# Hunting through crystals that contain strontium for a target minimum direct gap

My aim was a crystal with a minimum direct gap of 3.119 eV, within 0.070 eV, chosen from 12 crystals that contain strontium. I calculated each candidate's minimum direct gap in turn with LDA in the unnamed code. The table below lists the formation energy for every candidate, taken from earlier calculations.

| candidate | structure | formation energy (eV/atom) |
|---|---|---|
| SrCaSn2O6 | I-42m | -2.56 |
| Ba2SrCaTi4O12 | I4/mmm | -3.51 |
| Sr2TaBiO6 | I4/m | -2.84 |
| SrCaZr2O6 | P4/mmm | -3.52 |
| Sr2ZrHfO6 | P4/mmm | -3.63 |
| SrTiAl2O6 | I-42m | -3.22 |
| SrZr2PbO6 | Pmm2 | -3.19 |
| SrZrAl2O6 | I-42m | -3.43 |
| SrCaZr4Sn2O12 | I4/mmm | -3.10 |
| SrCaTi4Pb2O12 | I4/mmm | -3.06 |
| SrHfAl2O6 | I-42m | -3.42 |
| SrAl2SnO6 | I-42m | -2.85 |

Earlier results for crystals that contain strontium show that those with a higher formation energy mostly have a smaller minimum direct gap, and I used this to guide my choice.

1. First up is SrZr2PbO6, with a minimum direct gap of 3.456 eV.
2. The result is above the target, so I picked SrCaTi4Pb2O12, whose formation energy is higher at -3.06 eV/atom. It gives 1.925 eV.
3. The result is below the target, so I picked SrCaZr4Sn2O12, whose formation energy is lower at -3.10 eV/atom. It gives 3.089 eV.

This is the crystal I was looking for, and the search ends after three runs.